## V2H (C2/m): choosing the biaxial strain in the (001) plane to obtain a given density

At what biaxial strain in the (001) plane does the density of V2H (C2/m) come to 6.046 g/cm³, within a tolerance of 0.020 g/cm³? This is settled by calculations at the PBE level in GPAW 26.7.0. Calculations are, however, available only at -3, -1.5, 0, +1.5 and +3 %, so the answer must be drawn from these settings alone.

The first run, at 0 %, gives 5.875 g/cm³. Because stretching a crystal usually lowers its density, a value that is too low indicates which side of the range to explore. The next run, at -1.5 %, yields 5.961 g/cm³. On a linear estimate, the target should be met at approximately -3.0 %. The closest setting on offer is -3 %, and there the result is 6.051 g/cm³. This falls within the tolerance, and the search concludes after three runs.